# Selecting from crystals that contain sulfur by band gap

This entry records a search among 12 crystals that contain sulfur for one with a band gap of 4.024 eV, within 0.080 eV. Candidates are calculated one after another with DD-RSH-CAM, using the unnamed plane-wave code. Structural relaxation was carried out separately, with HSE06, before these values were calculated.

Each candidate's mean atomic mass is available beforehand and is given in the table.

| candidate | structure | mean atomic mass (u) |
|---|---|---|
| Ga2CuPSeS | C222_1 | 57.5 |
| ZnCu2SiSe2S2 | C2 | 55.3 |
| GaInCu2S4 | I-4 | 55.0 |
| ZnGa2CdCu2S6 | P1 | 53.1 |
| PbS | rock salt | 119.6 |
| Ga4Cu2P2SeS3 | C2 | 53.6 |
| ZnAu2SiSe2S2 | C2 | 88.7 |
| Li2ZnSiSe2S2 | C2 | 41.2 |
| CdS | rock salt | 72.2 |
| YCuSO | P4/nmm | 50.1 |
| CdPbS2 | C2/m | 95.9 |
| Ga4Cu2P2Se3S | C2 | 61.4 |

In earlier results for crystals that contain sulfur, those with a higher mean atomic mass have mostly had a smaller band gap. This trend, which holds for crystals that contain sulfur, is used to guide the choice.

The first candidate is GaInCu2S4, with a band gap of 2.248 eV.

Too low, so Li2ZnSiSe2S2 is chosen next for its lower mean atomic mass of 41.2 u. Its result is 3.993 eV.

The search is complete after two runs, as this is the crystal sought.